Locating a prescribed ionisation energy within films that contain nitrogen

Among 12 films that contain nitrogen, one with an ionisation energy of 5.8 eV, within 0.1 eV, is wanted. Calculations with PBEsol in GPAW treat one candidate at a time.

The mean nearest-neighbour distance of each candidate has been calculated before. The table that follows reports these results.

```
candidate,crystal structure,film,mean nearest-neighbour distance (Å)
YScInN3(110),I4mm,7.0 Å,2.23
AlNO4(100),P2_1,3.9 Å,1.44
InN(110),zinc blende,7.0 Å,2.10
Al3AsN2(11-20),P3m1,8.2 Å,1.97
BN(10-10),wurtzite,6.6 Å,1.42
YNbSN2(11-20),P-6m2,7.3 Å,2.12
Al2CuSiN4(11-20),P-6m2,6.3 Å,1.82
NaNO2(110),Imm2,5.9 Å,1.54
AlBN2(11-20),P3m1,4.3 Å,1.58
InAlN2(010),Pna2_1,6.6 Å,1.90
LuCuIN(11-20),P3m1,3.7 Å,2.03
InB3N4(10-10),–,"9 Å, In at the surface",1.61
```

Among films that contain nitrogen, a larger mean nearest-neighbour distance has in earlier results mostly gone together with a lower ionisation energy. The search draws on this tendency.

1. Starting with InAlN2(010), we obtain 5.6 eV.
2. The next candidate, Al2CuSiN4(11-20), has a smaller mean nearest-neighbour distance of 1.82 Å, since the last result was too low. It gives 5.2 eV.
3. With Al2CuSiN4(11-20), the search moves away from the target. The mean nearest-neighbour distance clearly does not account for everything. We proceed nonetheless. Since the value is too low, the next candidate should have a smaller mean nearest-neighbour distance. For InB3N4(10-10) (1.61 Å), the result is 4.4 eV.
4. For InB3N4(10-10), the value moved the wrong way. So the mean nearest-neighbour distance does not decide the matter alone. The search proceeds. Since the value is too low, the next candidate should have a smaller mean nearest-neighbour distance. For BN(10-10) (1.42 Å), the result is 5.8 eV.

This value is close enough to the target of 5.8 eV. The search among the crystals ends here.